### Screening crystals of space group Imm2 that contain sulfur by minimum direct gap

There are 10 crystals of space group Imm2 that contain sulfur to choose from, and the one wanted has a minimum direct gap of 1.60 eV, to within 0.08 eV. Its minimum direct gap is found by calculations with LDA in GPAW 26.7.0, done for one candidate after another. The mean nearest-neighbour distance of each candidate is already known from earlier calculations and is listed in the table below.

| candidate | mean nearest-neighbour distance (Å) |
|---|---|
| ZnCdHgS3 | 2.4015 |
| Na2Bi2Se3S | 2.8359 |
| Pb4Se3S | 2.8866 |
| Ga2S3 | 2.2508 |
| Zn2HgS3 | 2.3237 |
| Zn2CdS3 | 2.3202 |
| Zn3SeS2 | 2.3054 |
| Zn2BeS3 | 2.1530 |
| Li2Bi2Se3S | 2.7372 |
| MgZn2S3 | 2.3104 |

For crystals of space group Imm2 that contain sulfur, previous calculations suggest that a larger mean nearest-neighbour distance usually goes together with a smaller value of the minimum direct gap. The search made use of this trend.

For the first candidate, Zn3SeS2, the calculated minimum direct gap is 1.77 eV.

The value is too high. The next choice is therefore Zn2HgS3, which has a larger mean nearest-neighbour distance of 2.3237 Å, and its result is 0.94 eV.

The value is too low. The next choice is therefore MgZn2S3, which has a smaller mean nearest-neighbour distance of 2.3104 Å, and its result is 2.47 eV.

Since the result is above the target, a crystal with a larger mean nearest-neighbour distance is chosen next. This is Zn2CdS3, whose mean nearest-neighbour distance is 2.3202 Å, and it gives 1.58 eV.

Since this lies within the tolerance, this crystal is the one being searched for.